Using VASP with PBEsol, we determine the strain along [010] under uniaxial stress at which the density of FeCoNi2B2 (Fmm2) comes to 8.184 g/cm³, allowing a tolerance of 0.008 g/cm³. Runs are limited to -2.4, -1.2, 0, +1.2 and +2.4 %, and no intermediate settings are available.

At 0 %, the starting point, the result is 8.258 g/cm³. So far the value is too high. It is known that stretching a crystal usually lowers its density. The search therefore moves to +2.4 %, which gives 8.180 g/cm³. This agrees with the target of 8.184 g/cm³ within the tolerance, and the search ends after two runs.